A search among crystals that contain boron for a wanted volume per atom

We seek, among 12 crystals that contain boron, a crystal with a volume per atom of 10.6 Å³. A deviation of 0.4 Å³ is accepted. Each candidate is calculated separately with PBE, using the unnamed plane-wave code. The table gives the mean atomic mass of each candidate. These values are known in advance.

| candidate | mean atomic mass (u) |
|---|---|
| B4N3 (C2) | 12.18 |
| Si2B3 (Pmmm) | 17.72 |
| B5C2 (P31m) | 11.15 |
| Zr2BSe (P6_3/mmc) | 68.06 |
| AlB3P4 (P6mm) | 22.91 |
| B5P (C2/m) | 14.17 |
| Al3BP4 (C2/m) | 26.96 |
| BeB2P3 (Amm2) | 20.59 |
| Sc2B3 (P3m1) | 24.47 |
| B2P (I4_1/amd) | 17.53 |
| Pd4B (Pmm2) | 87.30 |
| BP2 (I4_1/amd) | 24.25 |

Earlier results suggest a rule that holds for crystals that contain boron. Where the mean atomic mass is higher, the volume per atom is mostly larger as well. We follow this rule in choosing candidates. We begin with Sc2B3. The result is 13.9 Å³. This is too high. The next candidate should have a lower mean atomic mass. We take B5C2, with a mean atomic mass of 11.15 u. It gives 8.5 Å³. A straight line through the last two results puts the target at a mean atomic mass of about 16.33 u. Of the remaining candidates, B2P comes nearest, at 17.53 u. It gives 10.4 Å³. The search is complete after three runs. This is the crystal sought.